Search over biaxial strain in the (001) plane for the in-plane stress of Ba2TiSnO6 (Fm-3m)

For Ba2TiSnO6 (Fm-3m), the biaxial strain in the (001) plane giving an in-plane stress of 2.743 GPa, within 0.700 GPa, was sought. The runs used PET-OMat-S in UPET 0.3.1. Runs were available for -2.4, -1.2, +1.2 and +2.4 %, and only for these.

The search began at −1.2 %, which gave −3.529 GPa. +2.4 % was run next and gave 5.876 GPa. It lay on the side indicated by physics, since more stretching needs more tensile stress and the value so far had been too low. From the last two runs, a linear estimate placed the target near +1.2 %. Since +1.2 % was the closest available setting, it was used, giving 3.098 GPa. The search ended here, since the result was within the tolerance.